The aim is to find which of 11 films with (101) faces that contain oxygen has a band gap of 2.6 eV, within 0.2 eV, calculating one candidate at a time with r2SCAN in the unnamed code. Earlier calculations already provide mean nearest-neighbour distance for all candidates, summarised in this table.

| candidate | crystal structure | film | mean nearest-neighbour distance (Å) |
|---|---|---|---|
| Ba2LuCu3O6(101) | P4/mmm | 10.9 Å | 2.03 |
| ZrSO(101) | P4/nmm | 9.3 Å | 2.27 |
| Ba2YCu3O6(101) | P4/mmm | 11.1 Å | 2.02 |
| CO2(101) | P4_12_12 | 9.9 Å | 1.30 |
| HfSnO4(101) | I4_1/amd | 9.7 Å | 1.95 |
| BeO(101) | P4_2/mnm | 11.6 Å | 1.57 |
| TiO2(101) | P4_2/mnm | 9.9 Å | 1.84 |
| Y2BiO2(101) | I4/mmm | 3.7 Å | 2.34 |
| Ba3Lu2O6(101) | I4/mmm | 12.6 Å | 2.25 |
| Sr3Al2O6(101) | I4/mmm | 7.4 Å | 2.02 |
| CaWO4(101) | I4_1/a | 4.7 Å | 1.85 |

Guiding the choice is a rule from earlier results for films with (101) faces that contain oxygen: as mean nearest-neighbour distance rises, band gap mostly falls. For the first candidate, Ba2YCu3O6(101), the band gap comes out at 0.0 eV. Too low. Next is BeO(101), whose mean nearest-neighbour distance of 1.57 Å is smaller, with a result of 6.3 eV. Joining the last two results by a straight line gives a mean nearest-neighbour distance of about 1.83 Å. TiO2(101), with 1.84 Å, is nearest among those left and yields 2.5 eV. That matches 2.6 eV closely enough, so the search stops after three runs.